The question is which biaxial strain in the (0001) plane brings the density of Zn2Co3O8 (P6_3mc) to 5.594 g/cm³, within 0.007 g/cm³. Calculations with SevenNet-0+D3(BJ) in SevenNet 0.13.0 answer it. The set of possible settings is limited to -1, -0.5, 0, +0.5 and +1 %.

The search starts at 0 %. The result is 5.631 g/cm³. So far the result is too high. Since stretching a crystal usually lowers its density, the next setting is +1 %. It gave 5.562 g/cm³. The linear estimate from the last two runs is about +0.54 %. The closest setting on offer is +0.5 %. The result is 5.597 g/cm³. This meets the target of 5.594 g/cm³ within the tolerance. The search stops after three runs.